## Screening of sheets that contain antimony for a target minimum direct gap

A minimum direct gap of 1.0 eV, to within 0.1 eV, is sought among 9 sheets that contain antimony. One candidate at a time is calculated with rev-vdW-DF2 in CP2K. The mean nearest-neighbour distance of each candidate is known from earlier calculations and is listed in the following table.

| candidate | form | mean nearest-neighbour distance (Å) |
|---|---|---|
| GeSb2Te3Se | single layer | 2.960 |
| SnBiSbTe4 | single layer | 3.128 |
| BiSbSe3 | 3 layers | 2.909 |
| VSbC2 | single layer | 2.016 |
| In2BiSbTe3Se3 | single layer | 2.810 |
| NbSbC2 | single layer | 2.113 |
| TaSbC2 | single layer | 2.104 |
| BiSbTe3 | 3 layers | 3.115 |
| GeBiSbSe4 | single layer | 2.785 |

Among sheets that contain antimony, those with a larger mean nearest-neighbour distance have mostly been found to have a smaller minimum direct gap. The choice is guided accordingly.

The first crystal calculated is NbSbC2, with a minimum direct gap of 1.7 eV.

As the value lies above the target, GeBiSbSe4 is selected, having a larger mean nearest-neighbour distance of 2.785 Å. It gives 1.0 eV.

The target, 1.0 eV, is met by this crystal, which is therefore the one sought.